This section searches 9 crystals of space group R-3m that contain ruthenium for a density of states near the Fermi level of 0.767 states/eV per atom, with a tolerance of 0.020 states/eV per atom. We compute the density of states near the Fermi level of one candidate after another with PBEsol in FLEUR MaX-R8.1. A relaxation with PBE precedes these calculations and fixes the crystal structures.

For every candidate the mean atomic mass is already known. The table gives it.

| candidate | mean atomic mass (u) |
|---|---|
| CoRuSi4 | 45.4 |
| TiCo2RuSi4 | 47.4 |
| TaNbMn2Ru4 | 98.5 |
| TiNbAl2Ru4 | 74.9 |
| Y4MgScRu2 | 78.4 |
| AlCu2Ru | 63.8 |
| Al4NiRhRu2 | 59.0 |
| Co2PtRuSi4 | 65.8 |
| IrRu | 146.6 |

Among crystals of space group R-3m that contain ruthenium, a higher mean atomic mass mostly goes with a higher density of states near the Fermi level, as earlier results show. The search uses this relation to choose its candidates.

A first calculation, for Co2PtRuSi4, returns 0.476 states/eV per atom. This result is too low, so we turn to a crystal with a higher mean atomic mass: TaNbMn2Ru4, whose mean atomic mass is 98.5 u. It gives 0.754 states/eV per atom. This crystal matches the target 0.767 states/eV per atom and ends the search after two runs.